Among 13 crystals of space group I-4, the aim is a refractive index of 2.22 within 0.05. Candidates are calculated one after another with PBEsol in VASP 6.6.1.

The table below lists the band gap of each candidate, taken from earlier calculations.

| candidate | band gap (eV) |
|---|---|
| SrMo2PbO8 | 2.897 |
| ZnAlGaSe4 | 1.891 |
| Al2CdS4 | 2.850 |
| Si9Ge | 0.451 |
| GaAsS4 | 1.515 |
| BeTeO4 | 2.676 |
| AlGaS5 | 2.036 |
| MgGa2Te4 | 1.300 |
| Si5SnN8 | 3.189 |
| GaPO4 | 4.799 |
| AlGaHgS4 | 1.790 |
| CaMo2PbO8 | 2.633 |
| ZnAlGaS4 | 2.848 |

Since earlier results for crystals of space group I-4 show a lower refractive index mostly where the band gap is larger, the candidates are chosen with this in mind. A first calculation, for GaAsS4, yields a refractive index of 2.53. This is too high, so a crystal with a larger band gap comes next: AlGaS5, whose band gap is 2.036 eV. It gives 2.96. Against the rule of thumb, AlGaS5 moved the result away from the target. Clearly the band gap is not the only factor, and the search goes on. With the value above the target, Si5SnN8 is tried next for its larger band gap of 3.189 eV. The result is 2.25. This is the crystal that was looked for, and the search ends here.